This part of the data set looks for a crystal among 10 crystals that contain nitrogen whose mean nearest-neighbour distance is 2.3693 Å, to within 0.0300 Å. Candidates are calculated one after the other with PBE+D3(BJ) in CP2K. The following table lists the candidates together with their mean atomic masses, which were available beforehand.

```
candidate           mean atomic mass (u)
In2AgN (P4/mmm)                     87.9
Ge3N4 (I-43d)                       39.1
Al3BN4 (Cm)                         18.5
GaN (zinc blende)                   41.9
AlB3N4 (Cm)                         14.4
BN (zinc blende)                    12.4
Ga2InN3 (I-4m2)                     49.4
Al2B2AsPN2 (P-6m2)                  26.2
AlIn3Sb3N (Pmm2)                    93.8
Ga2PN (P-4m2)                       46.1
```

Since earlier results for crystals that contain nitrogen show that those with a higher mean atomic mass mostly also have a larger mean nearest-neighbour distance, the mean atomic mass served as a guide in choosing the next candidate.

1. The search begins with Ga2InN3, and the calculation gives 2.0092 Å.
2. The value falls short, so In2AgN is calculated next, as its mean atomic mass of 87.9 u is higher. This gives 2.2715 Å.
3. Since the value lies below the target, the search moves to a higher mean atomic mass and takes AlIn3Sb3N (93.8 u), which yields 2.5615 Å.

The search therefore closed without finding a suitable crystal. Both the rule that guided it and the values obtained so far suggest a mean atomic mass between 87.9 u and 93.8 u, yet none of the candidates still untried lies within those bounds. The value for In2AgN, 2.2715 Å, was the closest one reached.